# Finding the pressure that gives CsGaSeO (Pmm2) a target volume per atom

You vary the pressure for CsGaSeO (Pmm2) until its volume per atom comes to 23.8 Å³ within 0.1 Å³. The calculations run in SevenNet with SevenNet-l3i5. For this task, you pick your runs from 0, 1, 2 and 4 GPa and from nothing else.

A first calculation at 2 GPa gives 24.7 Å³.

The current value is too high. From physics we know that pressure lowers the volume per atom, so 4 GPa is the sensible next choice. It yields 23.7 Å³.

The value is within the tolerance, and the search ends after two runs.